Setting the volume per atom of MgCd2SnO4 (Pmm2) through the biaxial strain in the (001) plane

Calculations with PBE, carried out in VASP, are used to find the biaxial strain in the (001) plane at which MgCd2SnO4 (Pmm2) has a volume per atom of 16.574 Å³, to within 0.010 Å³. At settings other than -1.6, -0.8, 0, +0.8 and +1.6 %, no runs could be done.

At 0 %, the first calculation yields 16.492 Å³.

It is known that stretching a crystal usually gives it more volume. With the current value too low, the search therefore moves to +1.6 %, where the result is 16.574 Å³.

This lies within the tolerance, and the search ends after two runs.